Mean nearest-neighbour distance of Ga2SbAs (P-4m2) as a function of biaxial strain in the (001) plane

Question: at which biaxial strain in the (001) plane does the mean nearest-neighbour distance of Ga2SbAs (P-4m2) reach 2.570 Å, within 0.001 Å? Calculations with PBE in VASP answer it. The set of possible settings is fixed. It consists of -0.5, 0, +0.5 and +1 %.

The search begins at 0 %, with a result of 2.565 Å. Because stretching a crystal usually moves its atoms apart and the current value is too low, the next setting to try is +1 %. This yields 2.575 Å.

A straight line through the last two runs reaches the target at about +0.50 %. The nearest available setting is +0.5 %. It gives 2.570 Å. The tolerance is met. The search stops here.